## Finding the right mean nearest-neighbour distance among crystals that contain nitrogen

Looking for a mean nearest-neighbour distance of 2.1646 Å within 0.0100 Å among 10 crystals that contain nitrogen, calculating one candidate at a time with PBEsol in VASP. The mean atomic mass of each candidate is already known:

| candidate | structure | mean atomic mass (u) |
|---|---|---|
| WMoN | R3m | 98 |
| SbNO | P2_1/c | 51 |
| SiGe2Sn3N6 | C2/m | 51 |
| V2InN | P6_3/mmc | 58 |
| ZrHf5C2N4 | P-3m1 | 89 |
| GdN | WC type | 86 |
| TaMo2CN2 | P3m1 | 69 |
| ScGaN2 | R-3m | 36 |
| NbAl2WN4 | P3m1 | 48 |
| ZrHf3Nb4N8 | P-6m2 | 69 |

Among crystals that contain nitrogen, a higher mean atomic mass mostly goes with a larger mean nearest-neighbour distance in earlier results. We use that to guide the choice.

ZrHf5C2N4 goes first and gives 2.2519 Å. Too high, so we chose TaMo2CN2, with a lower mean atomic mass of 69 u. It gives 2.1723 Å. This is the crystal we were looking for, found after two runs.